Search among nickel-doped crystals for a target substitution energy

Which of 16 nickel-doped crystals reaches a substitution energy of 1.995 eV? A deviation of up to 0.100 eV is accepted. The candidates are calculated one after the other, using PBEsol in VASP 6.6.1. The following table gives the distance to the site's neighbours of the candidates. These values come from earlier calculations.

| candidate | crystal structure | defect | mean distance to neighbours (Å) |
|---|---|---|---|
| MgZnO2 | P3m1 | Ni-doped, cell of 36 atoms | 1.965 |
| TiCrN2 | P4/mmm | Ni-doped, cell of 32 atoms | 2.120 |
| ZnSnP2 | I-42d | Ni-doped, cell of 32 atoms | 2.181 |
| Zn11Ir2 | I-43m | Ni-doped, cell of 26 atoms | 2.582 |
| Al4CuW | Cmme | Ni-doped, cell of 36 atoms | 2.544 |
| ZnGa4CdO8 | F-43m | Ni-doped, cell of 28 atoms | 1.974 |
| CuCSN | R3m | Ni-doped, cell of 32 atoms | 1.825 |
| Al3Pt2 | P-3m1 | Ni-doped, cell of 30 atoms | 2.631 |
| HfCo2Si2 | I4/mmm | Ni-doped, cell of 25 atoms | 2.236 |
| BaAl9Fe2 | P6/mmm | Ni-doped, cell of 24 atoms | 2.475 |
| Ag2BrCl | P3m1 | Ni-doped, cell of 36 atoms | 2.314 |
| GaInPt | half-Heusler | Ni-doped, cell of 24 atoms | 2.565 |
| Al2Ga3As2P3 | Cm | Ni-doped, cell of 30 atoms | 2.233 |
| Al6Cu2Ru | P-3m1 | Ni-doped, cell of 36 atoms | 2.437 |
| MgZnCdO3 | Cm | Ni-doped, cell of 36 atoms | 1.946 |
| LaRuSi | P4/nmm | Ni-doped, cell of 24 atoms | 2.403 |

For nickel-doped crystals, earlier results link the distance to the site's neighbours to the substitution energy. A larger distance to the site's neighbours mostly means a lower substitution energy. Candidates are chosen accordingly.

First, Ni-doped MgZnCdO3 is tried. Its substitution energy is 2.376 eV.

Since the value is too high, Ni-doped ZnGa4CdO8 follows. Its distance to the site's neighbours of 1.974 Å is larger. The calculation gives 3.126 eV.

The rule of thumb fails for Ni-doped ZnGa4CdO8. Its result lies further from the target. Other factors besides the distance to the site's neighbours matter. Since the value is too high, Ni-doped Al2Ga3As2P3 follows. Its distance to the site's neighbours of 2.233 Å is larger. The calculation gives 1.970 eV.

This crystal is the one sought. The search ends after three runs.